Tuning the width of the top valence band of ZnSe (zinc blende) by pressure

This entry determines the pressure at which the width of the top valence band of ZnSe (zinc blende) reaches 2.80 eV, within 0.03 eV, using r2SCAN calculations in the unnamed plane-wave code. Of all possible settings, only -2, 0, 0.9, 2.1, 4.5, 9 and 30 GPa are covered by calculations.

The first run, at 0 GPa, gives 2.71 eV. The result falls short of the target. To find the direction, a second run follows at -2 GPa and yields 2.56 eV. Drawing a straight line through the two latest results puts the target near 1.20 GPa. At 0.9 GPa, the nearest setting, the result is 2.78 eV. The search is complete after three runs, since the result lies within the tolerance.